**The volume per atom of Si3Ge4Sn (R3m) as a function of biaxial strain in the (0001) plane**

In this example, runs with PBE in VASP are made at different settings of biaxial strain in the (0001) plane until the volume per atom of Si3Ge4Sn (R3m) lies within 0.04 Å³ of 22.97 Å³. Only the settings -2.25, -1.5, -0.75 and 0 % can be computed.

Starting at 0 %, the calculation gives 23.78 Å³. So far the value is too high. It is known that stretching a crystal usually gives it more volume. The search therefore moves to −0.75 %, with the result 23.50 Å³. From a linear estimate based on the last two runs, the target should be reached at roughly −2.17 %. The nearest available setting is −2.25 %, so the next run is made there. It gives 22.96 Å³. This meets the target of 22.97 Å³ within the tolerance. The search is complete.

For reference, the runs described so far are listed below in chronological order.

| strain (%) | volume per atom (Å³) |
|---|---|
| 0 | 23.78 |
| −0.75 | 23.50 |
| −2.25 | 22.96 |